Among 13 crystals of space group Pmm2, a crystal is sought with a band gap of 1.30 eV, within a tolerance of 0.09 eV. The band gap of each candidate is calculated in turn with PBE+D3(BJ), using GPAW 26.7.0.

The table below lists the formation energy of each candidate, taken from earlier calculations.

| candidate | formation energy (eV/atom) |
|---|---|
| NbMoSn2S8 | -0.54 |
| Ti2BrN2Cl | -1.55 |
| B4As2PN | 0.32 |
| NaAlSeO | -1.22 |
| ZrSiGe2O8 | -2.09 |
| Ta2WMoSe8 | -0.71 |
| CuRuPCl | 0.11 |
| ZnSnO2 | -1.15 |
| MgSnO2 | -1.79 |
| Ti2BrN2F | -1.82 |
| Zn3CdSn2O6 | -1.08 |
| VW3Te2Se6 | -0.46 |
| TiCdCl2O2 | -1.89 |

Earlier results for crystals of space group Pmm2 show that those with a higher formation energy mostly have a smaller band gap, and this guides the choice of candidates. The first candidate is B4As2PN, for which the band gap comes out as 0.00 eV. This result is too low, so a crystal with a lower formation energy is taken next: Ta2WMoSe8, with a formation energy of -0.71 eV/atom. It gives 0.00 eV. Since the value falls short of the target, the next candidate should have a lower formation energy. The choice falls on TiCdCl2O2 (-1.89 eV/atom), which gives 2.14 eV. The last two results, joined by a straight line, point to a formation energy of about -1.43 eV/atom. This is best matched among the remaining candidates by Ti2BrN2Cl (-1.55 eV/atom), for which the value is 0.60 eV. Drawing a straight line through the two most recent results, the target corresponds to a formation energy of approximately -1.70 eV/atom. The closest remaining candidate is MgSnO2, at -1.79 eV/atom, which gives 1.33 eV. This crystal is therefore the one sought, and the search ends.